# MgZn2CdS4 (P3m1): setting the volume per atom by biaxial strain in the (0001) plane

The task for MgZn2CdS4 (P3m1) is to find the biaxial strain in the (0001) plane that brings its volume per atom to 21.766 Å³, within 0.040 Å³, using PBEsol calculations in the unnamed code. Of all possible settings, only -1.5, -0.75, 0, +0.75 and +1.5 % can be used in a run.

At 0 %, the first calculation returns 21.353 Å³. Result too low at this point. It is known that stretching a crystal usually gives it more volume. Following that, +0.75 % was tried and gave 21.548 Å³. A straight line through the last two runs reaches the target near +1.59 %. The nearest available setting is +1.5 %, which gives 21.745 Å³. This meets the tolerance. Search finished.

Below is the full list of runs, kept in the order in which they were done.

```
strain (%)  volume per atom (Å³)
0                         21.353
0.75                      21.548
1.5                       21.745
```